Picking a candidate from films with (11-20) faces by surface energy

The question is which of 10 films with (11-20) faces has a surface energy of 1.16 J/m², within 0.09 J/m². We calculate the surface energy one candidate at a time with SevenNet-l3i5 in SevenNet.

For each candidate, the mean nearest-neighbour distance from earlier calculations is listed below.

| candidate | crystal structure | film | mean nearest-neighbour distance (Å) |
|---|---|---|---|
| FePdSi4(11-20) | R-3m | 3.8 Å | 2.2484 |
| In2AsP(11-20) | R3m | 8.5 Å | 2.5971 |
| CoAgAs2(11-20) | P-3m1 | 5.7 Å | 2.4089 |
| ZnHgSe2(11-20) | R3m | 8.5 Å | 2.5043 |
| ScInCdO4(11-20) | R3m | 3.5 Å | 2.0659 |
| Ga4As3P(11-20) | R3m | 6.0 Å | 2.4216 |
| NaSnS2(11-20) | R-3m | 7.7 Å | 2.5979 |
| VN(11-20) | WC type | 6.8 Å | 1.9927 |
| Co4Ni2Rh(11-20) | R3m | 5.1 Å | 2.3523 |
| Na3LiS4(11-20) | P-6m2 | 4.3 Å | 2.3990 |

The choice is guided by earlier results for films with (11-20) faces, where a larger mean nearest-neighbour distance usually came with a lower surface energy.

We start with Co4Ni2Rh(11-20). Its surface energy is 2.35 J/m². Since the value is too high, we try NaSnS2(11-20), which has a larger mean nearest-neighbour distance of 2.5979 Å. Result: 0.06 J/m². Linear estimate from the last two results: a mean nearest-neighbour distance of about 2.4799 Å. Among the candidates left, ZnHgSe2(11-20) is closest (2.5043 Å) and gives 0.17 J/m². We fell short, so the next pick has a smaller mean nearest-neighbour distance. That is Na3LiS4(11-20), with 2.3990 Å, giving 0.28 J/m². No hit this time. With a target of 1.16 J/m² and the rule we searched by, the mean nearest-neighbour distance we need lies between 2.3523 Å and 2.3990 Å, and none of the untried candidates falls inside it. This is after four runs. The closest value on record is Na3LiS4(11-20)'s, 0.28 J/m².